A value of the biaxial strain in the (111) plane is looked for at which the density of CoGe (P2_13) lies within 0.010 g/cm³ of 8.913 g/cm³. The calculations are done in GPAW 26.7.0 with r2SCAN. The choice of settings is limited, since a run can be set up only at -0.75, 0, +0.75 and +1.5 %.

The search is started at 0 %, where 9.089 g/cm³ is obtained.

A value that is too high has been obtained. As stretching a crystal usually lowers its density, the next run is made at +1.5 %. This run yields 8.912 g/cm³.

The required accuracy has been reached, and the search is finished with two runs.